Here I determine the biaxial strain in the (0001) plane at which Sc3GaO6 (R3) reaches a minimum direct gap of 4.285 eV, within 0.020 eV, by calculation with rev-vdW-DF2 in VASP. I took the crystal structures from earlier relaxations with r2SCAN. Runs are only possible at -2, -1, 0, +1 and +2 %.

Starting at −2 %, I get 4.446 eV. Starting from the extreme setting gave a value that is too high, so I move inward to 0 %. The result is 4.355 eV. From the last two points, a straight line gives roughly +1.5 %. The closest setting I can use is +2 %, and it gives 4.095 eV. A straight line through the last two runs reaches the target at about +0.5 %. The nearest available setting is +1 %, which gives 4.290 eV. This satisfies the tolerance, so no further run is needed.

For reference, here are all the runs described above, in the order they were carried out.

| strain (%) | minimum direct gap (eV) |
|---|---|
| −2 | 4.446 |
| 0 | 4.355 |
| 2 | 4.095 |
| 1 | 4.290 |